Finding the biaxial strain in the (001) plane that gives MgSiO3 (C2/m) a chosen band gap

At what biaxial strain in the (001) plane does the band gap of MgSiO3 (C2/m) come to 4.3 eV, give or take 0.1 eV? This search answers the question with PBEsol calculations run in Quantum ESPRESSO 7.5. Runs are available at -1, 0, +1 and +2 % and at no other settings.

We begin at 0 % and obtain 4.6 eV. The result is too high, but a single run says nothing about which way to go. A second run at +1 % gives 4.5 eV. The change was in the right direction but too small. Going further, to +2 %, gives 4.3 eV. With this result inside the tolerance, we stop after three runs.